Target: an elastic constant C11 of 60.29 GPa, within 8.00 GPa. Candidates: 12 crystals that contain aluminium. Method: SevenNet-l3i5 in SevenNet 0.13.0, one candidate per run. Previous calculations provide the following formation energy for the candidates.

| candidate | structure | formation energy (eV/atom) |
|---|---|---|
| Ta2Al3Ir | P6_3/mmc | -0.605 |
| Al5GaAs5P | P3m1 | -0.246 |
| Al2GaInSb4 | R3m | -0.138 |
| YAlO3 | R32 | -3.080 |
| AlIn3Bi2P2 | R3m | -0.034 |
| Sr4Al6O13 | I-43m | -3.029 |
| LaAlSe3 | cubic perovskite | -1.161 |
| Al4CoIr2 | R-3m | -0.814 |
| La2YAlO6 | R-3 | -3.319 |
| Mg3AlGaO6 | R3m | -2.464 |
| LiAlSi | P4/nmm | -0.164 |
| Ta3Al3N8 | P-6 | -1.084 |

Earlier results for crystals that contain aluminium show that those with a higher formation energy mostly have a lower elastic constant C11. This guides the choice of candidates.

The first candidate is Ta3Al3N8. Its elastic constant C11 comes out as 159.56 GPa. Above target, so the next candidate is AlIn3Bi2P2, with a higher formation energy of -0.034 eV/atom. It gives 51.50 GPa. Linear estimate from the last two results: a formation energy of about -0.119 eV/atom. The closest remaining candidate is Al2GaInSb4, at -0.138 eV/atom. Result: 62.26 GPa. With this result inside the tolerance, the crystal is identified and the search is complete after three runs.